## A screen of crystals that contain rubidium for a target band gap

Candidates are calculated one after another until one has a band gap of 1.84 eV, within 0.07 eV. The pool holds 12 crystals that contain rubidium. The method is optB88-vdW in SIESTA 5.4.2. Earlier calculations provide the formation energy for all candidates. The table gives them.

```
candidate           structure  formation energy (eV/atom)
RbNiCl3              P6_3/mmc                      -1.571
RbZnCl3              P6_3/mmc                      -1.868
Rb2ZnNiCl6              P-3m1                      -1.718
Rb2TaNbO6              P4/mmm                      -2.987
Rb2Pt3Se4                Fmmm                      -0.684
Rb2Zr2O5               P4/mmm                      -3.054
RbHgBr3      cubic perovskite                      -1.416
RbYCdN2                  P222                      -0.556
Rb2Pt3S4                 Fmmm                      -0.948
Rb2Pt3Se2S2              Fmm2                      -0.815
Rb2Sn2O5               P4/mmm                      -1.630
Rb2KNaS6                   Cm                      -1.097
```

For crystals that contain rubidium, the formation energy and the band gap tend to move in opposite directions. A higher formation energy usually means a smaller band gap. The search uses this pattern. For Rb2Pt3Se4, the first candidate, the band gap is 0.81 eV. The result falls short. Next comes RbHgBr3, with a lower formation energy of -1.416 eV/atom. The calculation gives 0.00 eV. The result for RbHgBr3 moved away from the target. This runs against the rule of thumb. So the formation energy is not all that counts. The search goes on. A result that is too low calls for a lower formation energy. The candidate Rb2TaNbO6 has -2.987 eV/atom. It yields 1.39 eV. A result that is too low calls for a lower formation energy. The candidate Rb2Zr2O5 has -3.054 eV/atom. It yields 1.81 eV. This crystal is the one that was looked for.